Which of 15 crystals of space group R32 has a lattice parameter a of 5.397 Å, within 0.030 Å? We calculated the lattice parameter a with optB88-vdW in SIESTA, one candidate at a time.

The following table gives the known mean atomic mass of each candidate.

| candidate | mean atomic mass (u) |
|---|---|
| AlInO3 | 38 |
| SrZrAl2O6 | 33 |
| BaSc2B2O7 | 30 |
| LuAlO3 | 50 |
| LaAl2BiO6 | 50 |
| Y2TiPbO6 | 53 |
| SrHfAl2O6 | 42 |
| Y2SnPbO6 | 60 |
| ScAlO3 | 24 |
| LaScAl2O6 | 33 |
| YAlO3 | 33 |
| SrAl2SnO6 | 36 |
| BaAl2B2O7 | 27 |
| Y2ZrPbO6 | 57 |
| LaLuAl2O6 | 46 |

Among crystals of space group R32, a higher mean atomic mass has mostly been found together with a larger lattice parameter a in earlier results, and the selection of candidates was guided accordingly.

The calculation for LaLuAl2O6, taken first, gives 5.357 Å.

With the value below the target, the search moved to LaAl2BiO6, a crystal with a higher mean atomic mass (50 u), which gives 5.423 Å.

With the tolerance met, this crystal is identified as the one sought.